**Transverse speed of sound of crystals that contain tungsten: search for a target value**

This search looked among 15 crystals that contain tungsten for one with a transverse speed of sound of 2.419 km/s, within 0.030 km/s, calculating one candidate after another with EAM in LAMMPS.

The table below lists the volume per atom of each candidate, taken from earlier calculations.

```
candidate  structure  volume per atom (Å³)
TaAgW3            Cm                  16.9
WMo2          I4/mmm                  15.8
TaWMo3            Cm                  16.1
TiW4            R-3m                  16.3
TaW2Mo          P4mm                  16.3
TiCu4W         F-43m                  13.2
TaW2Mo        P4/mmm                  16.3
CoW7           Im-3m                  15.6
TaW2Mo          Ama2                  16.7
Fe3W           Fm-3m                  12.3
TaW7           P-4m2                  16.8
TaPt2W5        P-4m2                  16.8
TaW6             R-3                  16.1
TaW5Mo2           Pm                  16.1
W3Mo5           P2/m                  15.8
```

The choice was guided by earlier results for crystals that contain tungsten, in which a larger volume per atom mostly went with a lower transverse speed of sound.

1. First, TaWMo3 was calculated: 2.947 km/s.
2. Since the value exceeded the target, TaAgW3, with its larger volume per atom of 16.9 Å³, was taken next, giving 2.423 km/s.

That result was within the tolerance, and the search among the crystals ended with this one.